## A target mean nearest-neighbour distance among crystals of three elements

This search goes through 15 crystals of three elements to find a mean nearest-neighbour distance of 2.534 Å, within 0.040 Å. One candidate is calculated at a time, using rev-vdW-DF2 in VASP.

The candidates and their known mean atomic masses are as follows.

| candidate | mean atomic mass (u) |
|---|---|
| Zn3GeO4 (Cm) | 41.6 |
| WPbSe4 (P2/m) | 117.8 |
| W2Se3S (P-6m2) | 106.1 |
| CdSnO2 (Pm) | 65.8 |
| Al2CuAg (P4mm) | 56.3 |
| VSb2S6 (R3) | 54.1 |
| NaAgSe (P4/nmm) | 69.9 |
| AlBN2 (P-3m1) | 16.5 |
| NbFeTe4 (Pm) | 109.9 |
| ZnNiO4 (Amm2) | 31.3 |
| Zn2GeS3 (P3m1) | 49.9 |
| PdPtS4 (P2_1/c) | 71.6 |
| V2InN (P6_3/mmc) | 57.7 |
| CrReO6 (P2_1/m) | 41.8 |
| Ga2SbBr (P-6m2) | 85.3 |

Earlier results for crystals of three elements show that those with a higher mean atomic mass mostly have a larger mean nearest-neighbour distance. This guides the choice of the next candidate.

For a start, CrReO6 is taken. Its mean nearest-neighbour distance is 1.741 Å. That is too low, so the next candidate has a higher mean atomic mass: W2Se3S, with 106.1 u. It gives 2.514 Å. This crystal is the one that was looked for, and the search ends after two runs.